Using MACE-MPA-0+D3(BJ) in MACE, we look for the pressure that brings the lattice parameter a of RbZr2InO6 (I-42m) to 5.7130 Å, within 0.0050 Å. You may choose only among 0, 2, 4 and 6 GPa, since no other settings can be run.

A first calculation at 0 GPa yields 5.7469 Å. At this point the value is too high. It is known that pressure usually shortens the lattice parameters, so the search moves to 4 GPa. The result there is 5.6803 Å.

Following a straight line through the last two points, the target should lie near 2.0 GPa. So the next run is at 2 GPa, the closest setting, and gives 5.7124 Å. This is within the tolerance, so the search ends after three runs.